Calculations with rSCAN (VASP 6.6.1) were used to establish which pressure brings the lattice parameter a of KF (rock salt) to 5.120 Å, with a tolerance of 0.020 Å. At 0, 5, 10 and 15 GPa, and at no other setting, runs could be performed.

At 0 GPa, the initial value is 5.299 Å.

It is known that pressure usually shortens the lattice parameters. With the current value too high, 10 GPa is chosen next and yields 4.999 Å.

Next, 5 GPa is chosen as the available setting nearest to 6.0 GPa, where a straight line through the last two results meets the target. It gives 5.118 Å.

With this value inside the tolerance, the search is complete.